We search 11 crystals of two elements for an electronic permittivity of 8.130, within 0.200. The calculations use PBEsol in the unnamed plane-wave code. One candidate is done at a time.

Each candidate has a known band gap from earlier work. The values are these:

| candidate | structure | band gap (eV) |
|---|---|---|
| BN | wurtzite | 4.96 |
| MgC2 | P4_2/mnm | 2.34 |
| PbCl2 | Pnma | 3.75 |
| MgC2 | C2/m | 2.15 |
| MgS | wurtzite | 3.31 |
| ZnF2 | P4_2/mnm | 3.45 |
| ZnS | R3m | 2.11 |
| GeC | R3m | 1.90 |
| TiO2 | Pbca | 2.34 |
| SiF3 | Fm-3m | 4.06 |
| CeO2 | rutile | 2.12 |

The choice rests on earlier results for crystals of two elements. In these, the electronic permittivity mostly falls as the band gap rises.

1. Start with CeO2. Result: 6.295.
2. Too low. Next comes a crystal with a smaller band gap, GeC (1.90 eV). Result: 8.071.

That is close enough to 8.130. This crystal is the answer.